The aim is to locate the biaxial strain in the (010) plane for which SnSiO4 (Cmmm) has a mean nearest-neighbour distance of 1.8462 Å, accurate to 0.0010 Å, and VASP calculations at the r2SCAN+rVV10 level serve this purpose. Because runs can be performed only at 0, +0.5, +1 and +1.5 %, the discussion that follows is confined to these settings.

A calculation at +1.5 % provides the starting value of 1.8543 Å.

The result so far was too high, and since stretching a crystal usually moves its atoms apart, the next run used +1 %, which gave 1.8465 Å.

This lies within the tolerance, and the search ended there.